**Finding the number of layers that gives BN (Fmm2) the wanted minimum direct gap**

Here we search for the number of layers that gives BN (Fmm2) a minimum direct gap of 4.2 eV, within 0.1 eV. Each run is a calculation with LDA in VASP. For this question, the runs are limited to 1, 2, 3 and 4 layers. Other settings cannot be computed here.

Our first run is at 3 layers. It gives 4.0 eV.

This value is below the target. With only one run, we cannot yet tell which direction helps, so we try 2 layers next and get 4.2 eV. That is close enough to the target of 4.2 eV, so the search stops here after two runs.